**Search over strain along [010] under uniaxial stress for a set density of NbWMo2S8 (Pmm2)**

Target: a density of 5.991 g/cm³ for NbWMo2S8 (Pmm2), within 0.010 g/cm³. To get there, the strain along [010] under uniaxial stress is changed and each run is calculated in tblite 0.8.0 with GFN1-xTB. Calculations are limited to -3, -2, -1 and 0 %.

The first setting tried is 0 %, which gives 5.863 g/cm³. So far the value is too low. Known from physics: stretching a crystal usually lowers its density. Next run uses −2 % and gives 5.965 g/cm³.

Right direction, too short a step. The next run at −3 % gives 6.014 g/cm³. No setting meets the tolerance. The target of 5.991 g/cm³ lies between the results of −3 % and −2 %, which are neighbours, but neither is close enough. Closest is −3 %, at 6.014 g/cm³. A straight line between the two results reaches the target at about −2.5 %.